# A worked search through crystals that contain antimony for a given elastic constant C11

The question is which of 16 crystals that contain antimony has an elastic constant C11 of 46.7 GPa, within 6.0 GPa. It is answered by calculating the elastic constant C11 of the candidates one by one, with SevenNet-0 in SevenNet 0.13.0.

Before the search is started, the known values of mean nearest-neighbour distance for the candidates are listed, taken from earlier calculations.

| candidate | structure | mean nearest-neighbour distance (Å) |
|---|---|---|
| Li3Sb | Fm-3m | 2.83 |
| InCu2Sb | P-6m2 | 2.63 |
| Ag3SbO4 | P-43n | 2.10 |
| Ga2SbP | P-4m2 | 2.48 |
| Ba4BiSb | I4mm | 3.53 |
| HfCuSb | half-Heusler | 2.82 |
| KNa4CuSb2 | R-3m | 2.98 |
| Ti6GaBSb | P-6 | 2.55 |
| NiSb2O6 | P-31m | 2.03 |
| Ni2BiSb | P-6m2 | 2.58 |
| LiMn6In3Sb3 | P-6m2 | 2.71 |
| CoSb3 | Im-3 | 2.54 |
| AlGaSbAs | R3m | 2.53 |
| KNaSb2O6 | R3 | 2.11 |
| Al2In4Sb5P | P3m1 | 2.72 |
| Sr4BiSb | I4mm | 3.37 |

In earlier results for crystals that contain antimony, crystals with a larger mean nearest-neighbour distance mostly showed a lower elastic constant C11. Candidates are therefore picked with this trend in mind.

The first candidate is Al2In4Sb5P, for which an elastic constant C11 of 55.4 GPa is obtained.

The result lies above the target. For this reason HfCuSb is taken next, as its mean nearest-neighbour distance is larger (2.82 Å). A value of 84.0 GPa is obtained.

The rule of thumb does not hold for HfCuSb: its result has moved away from the target. Other factors besides mean nearest-neighbour distance must play a part, and the search is continued. A larger mean nearest-neighbour distance should bring the value down, so KNa4CuSb2 is chosen, with 2.98 Å. Its result is 34.1 GPa.

A linear estimate from the last two results gives a mean nearest-neighbour distance of about 2.94 Å for the target. Among those left, Li3Sb is nearest with 2.83 Å. It gives 46.1 GPa.

With this crystal the target is reached, so no further candidates need to be calculated.